This record addresses the following question: at which pressure does the static permittivity of MgZn2O3 (R3) reach 7.30, within 0.06? The answer is determined by calculations with PBEsol in VASP. Calculations are available only at the following settings: 0, 5, 10 and 15 GPa.

The first run, at 0 GPa, gives 8.27.

The search began at the end of the range of settings. That result exceeded the target, which leaves settings in only one direction. Accordingly, 10 GPa followed, with a result of 7.41.

Moving further in the same direction, the next run is made at 15 GPa. It gives 7.12.

No setting meets the tolerance. The target of 7.30 lies between the results for the neighbouring settings 10 GPa and 15 GPa, but neither is close enough. The closer of the two is 10 GPa, with 7.41. A straight line between the two results reaches the target at about 11.9 GPa.

A complete list of the runs described above follows, arranged in the order of execution.

```
pressure (GPa),static relative permittivity
0,8.27
10,7.41
15,7.12
```